A target longitudinal speed of sound among crystals of two elements

For a set of 11 crystals of two elements, the task is to find one with a longitudinal speed of sound of 12.08 km/s, within 0.30 km/s. Candidates are calculated one by one with PBE+D3 in GPAW.

Each candidate's mean atomic mass is known in advance and is given in the following table.

```
candidate     structure  mean atomic mass (u)
LiHg          CsCl type                103.77
InN         zinc blende                 64.41
SiC         zinc blende                 20.05
GaAs           wurtzite                 72.32
Mg2Sn      antifluorite                 55.77
MgO           rock salt                 20.15
Mg2Ge      antifluorite                 40.41
GaSb           wurtzite                 95.74
SiC              P6_3mc                 20.05
CdSe           wurtzite                 95.69
InSb           wurtzite                118.29
```

The choice was guided by earlier results for crystals of two elements, among which those with a higher mean atomic mass mostly have a lower longitudinal speed of sound.

Starting with GaAs, the calculated longitudinal speed of sound is 4.85 km/s. The value lies below the target. The next candidate, SiC (zinc blende), has a lower mean atomic mass of 20.05 u and gives 12.15 km/s. The search stopped here, since this crystal gives the required value within the tolerance.